Problem: 11 crystals of space group R-3m are candidates for a bulk modulus of 27.5 GPa, within 5.0 GPa. We calculate them one by one with MACE-MPA-0 in MACE.

Start from mean nearest-neighbour distance, known for each candidate from earlier calculations.

| candidate | mean nearest-neighbour distance (Å) |
|---|---|
| Cd4SnS5 | 2.77 |
| Mn3Ga2Co3 | 2.48 |
| Mn2CdFe4Ge | 2.43 |
| Ag2ICl | 2.91 |
| Hf5B4C | 2.39 |
| Y4GaN5 | 2.38 |
| In4CoAu | 2.68 |
| ZrTaSi2 | 2.59 |
| MnCdS2 | 2.66 |
| Li | 3.04 |
| TlCd3 | 3.16 |

For crystals of space group R-3m, earlier results show that those with a larger mean nearest-neighbour distance mostly have a lower bulk modulus, so the choice follows mean nearest-neighbour distance. We start with Hf5B4C: 190.6 GPa. To bring the value down, we choose a larger mean nearest-neighbour distance. TlCd3 has 3.16 Å and gives 27.2 GPa. The search ends here: this crystal is the one sought, after two runs.